The volume per atom of WMoSe2S2 (P-6m2) as a function of share of W replaced by Nb

At what share of W replaced by Nb is the volume per atom of WMoSe2S2 (P-6m2) equal to 19.231 Å³, within 0.020 Å³? We settle this with rev-vdW-DF2 calculations in VASP 6.6.1. Only the settings 0, 33.3, 66.7 and 100 % can actually be computed here.

A first run at 100 % comes out at 19.790 Å³.

We started at the edge of the range and landed too high. From here the search can only go one way, so we try 66.7 %. This gives 19.538 Å³.

From a linear estimate, the target should lie near 26 %. The closest setting available is 33.3 %, giving 19.283 Å³.

That step went the right way but not far enough, so we go further, to 0 %. It gives 19.190 Å³.

No setting works here. The settings 0 % and 33.3 % are neighbours, and the target 19.231 Å³ falls between their results without either being close enough. The best we can do is 0 %, at 19.190 Å³. Interpolating linearly, the target would be hit at about 15 %.